Which biaxial strain in the (001) plane gives TiSiO4 (Pnc2) a band gap of 2.35 eV, within 0.02 eV? Each run is a PBE calculation in VASP. Only the settings -3, -2, -1 and 0 % are open for runs.

At −2 % the calculation gives 2.46 eV. Above target. To find the direction, a second run at 0 %: 2.20 eV.

From a linear estimate, the target lies at about −1.2 %. Running the nearest setting, −1 %: 2.34 eV. This meets the target: −1 %, with 2.34 eV.

The runs described so far, in the order they were made:

<table>
<tr><th>strain (%)</th><th>band gap (eV)</th></tr>
<tr><td>−2</td><td>2.46</td></tr>
<tr><td>0</td><td>2.20</td></tr>
<tr><td>−1</td><td>2.34</td></tr>
</table>